Finding a crystal with a given defect formation energy among magnesium vacancies

This search goes through 12 magnesium vacancies to find one with a defect formation energy of 1.570 eV, within 0.300 eV. Candidates are calculated one by one with MACE-MPA-0, using MACE 0.3.16. Before choosing, we collect what is already known. Earlier calculations provide the outward shift of the neighbours for each candidate:

```
candidate  crystal structure                                                                  defect  mean outward shift of neighbours (Å)
MgZn3O4                 P3m1                                            Mg vacancy, cell of 31 atoms                                   0.2
Mg3Zn4O7                 R3m                              Mg vacancy (site 2 of 3), cell of 41 atoms                                   0.3
YbMg2Bi2               P-3m1  Mg vacancy, −1.2% biaxial strain in the (0001) plane, cell of 29 atoms                                  -0.1
LiMgBi          half-Heusler                                            Mg vacancy, cell of 23 atoms                                  -0.1
Mg4SiGeO8               Ima2                              Mg vacancy (site 3 of 4), cell of 27 atoms                                   0.1
MgSiAs2                I-42d                                            Mg vacancy, cell of 31 atoms                                  -0.3
MgTiAl2O6              P-3m1                                            Mg vacancy, cell of 39 atoms                                   0.2
MgAu               CsCl type                                            Mg vacancy, cell of 31 atoms                                   0.0
Mg6SbAs3                  Cm                              Mg vacancy (site 6 of 6), cell of 29 atoms                                   0.1
Mg10InAs                Amm2                              Mg vacancy (site 3 of 7), cell of 35 atoms                                   0.0
Mg2P2O7                 C2/m                                            Mg vacancy, cell of 32 atoms                                   0.4
MgRuSn4               I4/mcm                                            Mg vacancy, cell of 23 atoms                                  -0.1
```

Among magnesium vacancies, a larger outward shift of the neighbours mostly goes with a higher defect formation energy, as earlier results show. We use this to choose among the candidates.

1. Starting with the Mg vacancy in MgZn3O4, we obtain 6.892 eV.
2. To lower the result, we choose a smaller outward shift of the neighbours. The candidate the Mg vacancy in YbMg2Bi2 (-0.1 Å) gives 1.370 eV.

The target is met by the Mg vacancy in YbMg2Bi2, with 1.370 eV.